**Locating a crystal with a specified lattice parameter a among crystals of space group P-62c**

Of 13 crystals of space group P-62c, the aim was to identify one with a lattice parameter a of 6.212 Å, to within 0.090 Å. The lattice parameter a was obtained with PET-OMat-S in UPET, candidate by candidate. The search made use of the mean atomic mass, known for every candidate, as listed in the following table.

| candidate | mean atomic mass (u) |
|---|---|
| Mo3AsP2 | 70.8 |
| TaNbWC3 | 82.3 |
| Ca3Ag3As2P | 69.4 |
| NbVCrN3 | 39.6 |
| V2WC3 | 53.6 |
| TaV2C3 | 53.1 |
| Ta2NbP3 | 91.3 |
| Ca3Ag3AsP2 | 64.5 |
| Mo3As2P | 78.1 |
| TiTaNbN3 | 60.6 |
| Zr6SiSnB | 78.3 |
| Ta2NbN3 | 82.8 |
| HfTi2Te3 | 109.5 |

The choice was guided by earlier results for crystals of space group P-62c, in which a higher mean atomic mass mostly went with a larger lattice parameter a.

The search began with TiTaNbN3, which gave 5.202 Å.

The result was too low. A candidate with a higher mean atomic mass was therefore chosen, TaNbWC3 at 82.3 u, and it gave 5.295 Å.

To bring the value up, the search moved to a higher mean atomic mass: HfTi2Te3, with 109.5 u, gave 6.434 Å.

As the result lay above the target, Ta2NbP3 was taken next for its lower mean atomic mass of 91.3 u, and it gave 6.201 Å.

With 6.201 Å, Ta2NbP3 met the target, and the search ended after four runs.